The share of Zr replaced by Ti at which the density of LiZr (P4/nmm) equals 3.25 g/cm³ within 0.06 g/cm³ is sought. Calculations are carried out with PET-OMat-S in UPET. Calculations can be performed only at 0, 25, 50, 75 and 100 %.

The initial setting is 50 %, for which the calculation gives 3.13 g/cm³. As the value falls short of the target and the direction of change is not yet known, a further run at 0 % is carried out. It yields 3.71 g/cm³. With the target between the values found at 0 % and 50 %, the search continues at 25 %, where the result is 3.43 g/cm³. Neither 25 % nor 50 % gives a result within the tolerance, although the target of 3.25 g/cm³ lies between their results and no setting exists between them. The nearest result is 3.13 g/cm³, obtained for 50 %. By straight-line interpolation, the target would be reached at about 40 %.